The task: find, among 14 crystals that contain oxygen, one with a maximum zone-centre phonon frequency without LO shift of 460.2 cm⁻¹, to within 20.0 cm⁻¹. Each candidate is calculated separately with PBE in VASP 6.6.1.

Here is the mean nearest-neighbour distance for each candidate, taken from earlier calculations.

```
candidate  structure  mean nearest-neighbour distance (Å)
LiMnAsO4         I-4                                1.819
HfGeO4         F-43m                                1.798
NaTaO3          Pnma                                2.086
PbTiO3          Amm2                                1.986
AlPb2BiO6      Fm-3m                                2.136
RbIO3            R3m                                2.092
Mg2ZnCdO4         Pm                                2.019
Ag2HgO2       I4/mmm                                2.213
ZrHfO4       P-42_1m                                2.098
ZnCdO2        P4/mmm                                2.294
Rb3PtO2     P4_2/mnm                                2.412
LaCuO2          R-3m                                1.979
Li8Se3O        Pm-3m                                2.329
CdHOF         P6_3mc                                1.652
```

Earlier results for crystals that contain oxygen give a useful rule. A larger mean nearest-neighbour distance mostly comes with a lower maximum zone-centre phonon frequency without LO shift. So the mean nearest-neighbour distance guides the choice. We start with HfGeO4. The result is 1006.3 cm⁻¹. This is too high. So the next crystal should have a larger mean nearest-neighbour distance. We take LaCuO2, with mean nearest-neighbour distance 1.979 Å. It gives 621.1 cm⁻¹. A straight line through the last two results reaches the target at a mean nearest-neighbour distance near 2.055 Å. The closest candidate still left is NaTaO3 (2.086 Å), which gives 915.2 cm⁻¹. NaTaO3 breaks the rule of thumb. Its result moved away from the target. Clearly mean nearest-neighbour distance is not the only factor. We go on. Since the result is too high, we choose a crystal with a larger mean nearest-neighbour distance. This is Ag2HgO2, at 2.213 Å. Its result is 464.8 cm⁻¹. So this is the crystal we were looking for.